The target for MgAg (CsCl type) is a lattice parameter a of 4.739 Å, within 0.004 Å. The setting to find is the share of Mg replaced by Cd, and PBE calculations in Quantum ESPRESSO 7.5 are used for it. Only a fixed set of settings can be run here: 0, 33.3, 66.7 and 100 %.

We start at 100 % and get 4.770 Å. We started at the end of the range, and the result came out too high. That leaves settings on one side only. Next is 33.3 %, which gives 4.726 Å.

Going by a straight line through the last two results, the target should be near 53 %. At 66.7 %, the nearest setting, we get 4.746 Å. Between 33.3 % and 66.7 % there are no other settings, and the target of 4.739 Å lies between their results. Neither result is within the tolerance, so no setting fits. The best we have is 66.7 %, giving 4.746 Å. A linear estimate places the target near 55 %.